# Biaxial strain in the (100) plane and the mean nearest-neighbour distance of SiO2 (rutile)

Calculations with PBEsol, performed in VASP, are used to determine the biaxial strain in the (100) plane at which SiO2 (rutile) attains a mean nearest-neighbour distance of 1.760 Å, within 0.002 Å. Runs are restricted to the settings -1.6, -0.8, 0, +0.8 and +1.6 %.

A first calculation at 0 % gives a value of 1.768 Å. At this stage the result was too high. It is known that stretching a crystal usually moves its atoms apart. Accordingly, the search moved to −1.6 %, where the calculated value was 1.752 Å. The straight line through the two most recent points crosses the target at about −0.80 %. A run at −0.8 %, the nearest available setting, gives 1.760 Å. This result lies within the tolerance, and the search ended.